In this example, the question is at which biaxial strain in the (100) plane the volume per atom of InBi (P4/nmm) reaches 30.098 Å³, within 0.060 Å³. To answer it, we run calculations with PBEsol in VASP 6.6.1. In this tutorial, the only settings we can run are 0, +1.5, +3 and +4.5 %.

To begin, a run at 0 % yields 29.287 Å³. So far the value is too low. Since stretching a crystal usually gives it more volume, the next setting should lie on the side this points to, so we try +1.5 %. It gives 29.736 Å³. A straight line through the last two runs reaches the target at about +2.7 %. The nearest available setting is +3 %, which gives 30.110 Å³. This result is close enough to the target of 30.098 Å³, and the search stops here after three runs.